# Screening crystals that contain iron for a given density of states near the Fermi level

Which of these 12 crystals that contain iron has a density of states near the Fermi level of 0.67 states/eV per atom, within 0.02 states/eV per atom? We calculate the density of states near the Fermi level with PBE in VASP 6.6.1, one candidate at a time. For every candidate we already know the mean atomic mass, as the following table shows.

| candidate | mean atomic mass (u) |
|---|---|
| Fe2Co3Pt3 (R3m) | 109.2 |
| MnFe3B4 (Pm) | 33.2 |
| Mn2FePt (P4/mmm) | 90.2 |
| Cr2FeSe2S2 (C2/m) | 54.6 |
| Fe2Ni3Pt2 (I4/mmm) | 96.8 |
| Fe3CoNiPd (P4mm) | 65.3 |
| Fe4Si3Sn (R3) | 53.3 |
| Fe2CoNi2Pt5 (P4mm) | 126.3 |
| MnFe2Ni3 (P2/m) | 57.1 |
| FeNiPt (P3m1) | 103.2 |
| CrFeNi3Pt3 (P-4m2) | 108.6 |
| MnFe4Co2Ni3 (P4mm) | 57.2 |

For crystals that contain iron, earlier results give a useful rule: the mean atomic mass and the density of states near the Fermi level mostly rise together, so a higher mean atomic mass points to a higher density of states near the Fermi level. We let this guide the search.

We start with Fe2Ni3Pt2. Its density of states near the Fermi level is 1.24 states/eV per atom. Since we are above the target, we move to a lower mean atomic mass. The candidate is MnFe3B4 (33.2 u), and it gives 0.61 states/eV per atom. The result is below the target, so the next candidate should have a higher mean atomic mass. We take Fe4Si3Sn, whose mean atomic mass is 53.3 u, and get 0.84 states/eV per atom. After three runs, the search ends without a match. The results so far, together with the rule that guided the search, place the wanted crystal at a mean atomic mass between 33.2 u and 53.3 u, but none of the untried candidates falls in that range. The closest result was that of MnFe3B4, at 0.61 states/eV per atom.